### Selection of a crystal with a prescribed ionisation energy from films that contain indium

This record addresses the following question: which of 9 films that contain indium has an ionisation energy of 5.316 eV, within 0.040 eV? The ionisation energy is calculated for one candidate at a time with PBE+D3(BJ) in VASP. Before the present calculations, each structure was relaxed with PBE.

The band gap of each candidate is known from earlier calculations and is listed below.

```
candidate       crystal structure                     film  band gap (eV)
LiInO2(001)              I4_1/amd                    9.5 Å          1.051
AlInO3(001)                  C2/m                    5.9 Å          1.030
InCu3O2(0001)                R-3m                    6.5 Å          0.924
Al2InP3(100)               Cmc2_1                   12.0 Å          1.789
InAlN2(100)                Pna2_1                   14.4 Å          0.925
InAgSe2(110)                I-42d                    6.6 Å          1.340
Al2InP2N(010)                   –   12 Å, N at the surface          0.538
Al2InSbP2(010)                  –  12 Å, Sb at the surface          0.313
In5AsP4(100)                 Imm2                    8.5 Å          1.124
```

Among films that contain indium, a larger band gap has mostly gone with a higher ionisation energy in earlier results, and the search uses this as a guide.

1. The search starts with Al2InSbP2(010), which gives 4.436 eV.
2. This result is too low. A crystal with a larger band gap is therefore next. This is InAlN2(100), with a band gap of 0.925 eV. It gives 5.235 eV.
3. On a straight line through the last two points, the target corresponds to a band gap of approximately 0.987 eV. The nearest remaining crystal, AlInO3(001) (1.030 eV), gives 6.435 eV.

After three runs, the search is complete and has not found the wanted crystal. The interval from 0.925 eV to 1.030 eV is where its band gap is expected to lie, judging by the results so far and the search rule, yet no remaining candidate falls inside it. The value closest to the aim of 5.316 eV was 5.235 eV, obtained for InAlN2(100).